### GaSb (P4/mmm): solving for the pressure that yields a given minimum optical phonon frequency

At what pressure does GaSb (P4/mmm) reach a minimum optical phonon frequency of 37.9 cm⁻¹, to within 2.0 cm⁻¹? To find out, we run PBEsol calculations in VASP at several settings. The set of settings that can be run is fixed to 0, 1.5, 3 and 6 GPa.

The first run, at 0 GPa, gives 31.7 cm⁻¹. With the first run at the end of the range already too low, every remaining candidate lies on one side. The workflow picks 1.5 GPa and obtains 39.3 cm⁻¹. This meets the target within the tolerance. The search took two runs in total. For exactly 37.9 cm⁻¹, interpolation between the runs gives a setting of roughly 1.22 GPa.